We want to find the shear strain between [0001] and [11-20] that brings the mean nearest-neighbour distance of Ti (hcp) to 2.763 Å, with a tolerance of 0.004 Å, using PBEsol calculations in SIESTA. Only the settings 0, +2.25, +4.5 and +6.75 % are open to calculation, so the search proceeds over this list alone.

Starting at 0 %, we find 2.843 Å. With the first setting taken from one end of the range, the value it gives is too high, and so the search can only continue in one direction. Moving on to +2.25 %, we obtain 2.817 Å. The straight line through the two latest runs meets the target at about +6.9 %. Taking the nearest available setting, +6.75 %, we find 2.765 Å. Since this is close enough to the target of 2.763 Å, no further runs are needed.